For TiO2 (I4_1/amd), the question was at which biaxial strain in the (001) plane its volume per atom would equal 11.374 Å³, to within 0.010 Å³. Runs with PBEsol in VASP were made to answer it. Runs were possible at -1, 0, +1 and +2 % and at no intermediate or further settings.

Starting at +1 %, the first result was 11.405 Å³. At this stage the result was too high. It is known that stretching a crystal usually gives it more volume, so the search moved to −1 %. There the value was 11.301 Å³. A linear estimate from the last two runs put the target at about +0.4 %, so the next run was made at the nearest available setting, 0 %. It gave 11.347 Å³. No setting met the tolerance. The neighbouring settings 0 % and +1 % bracketed the target of 11.374 Å³, and the nearer result came from 0 %, at 11.347 Å³. Linear interpolation between them placed the target at about +0.5 %.